To find which of 10 crystals that contain aluminium reaches a formation energy of −1.4556 eV/atom (within 0.0500 eV/atom), candidates were run one by one with r2SCAN in VASP.

From earlier calculations, the mean nearest-neighbour distance of each candidate is:

\begin{tabular}{lr}
\hline
candidate & mean nearest-neighbour distance (Å) \\
\hline
Sc3Al2InN6 (P-1) & 2.0994 \\
AlGa4As3P2 (Cm) & 2.3921 \\
Al5InP4N2 (Pm) & 2.1148 \\
Al5GaAs5P (Cm) & 2.4288 \\
Y2AlIn3N6 (Cm) & 2.1820 \\
V2AlBiO8 (P-1) & 1.7982 \\
Al3Ga2Sb5 (Imm2) & 2.6641 \\
AlSn2BiO6 (Fm-3m) & 2.1020 \\
Al2InSb2As (Cm) & 2.5745 \\
Sc6Al3GaIn2N12 (P-1) & 2.1585 \\
\hline
\end{tabular}

Guided by earlier results for crystals that contain aluminium, where a larger mean nearest-neighbour distance mostly came with a higher formation energy, the search picks candidates accordingly.

1. First up is AlGa4As3P2, at −0.5159 eV/atom.
2. With the result too high, the search moves to Sc3Al2InN6, whose mean nearest-neighbour distance is 2.0994 Å, a smaller value. It yields −1.4679 eV/atom.

That matches the target of −1.4556 eV/atom, and the search ends after two runs.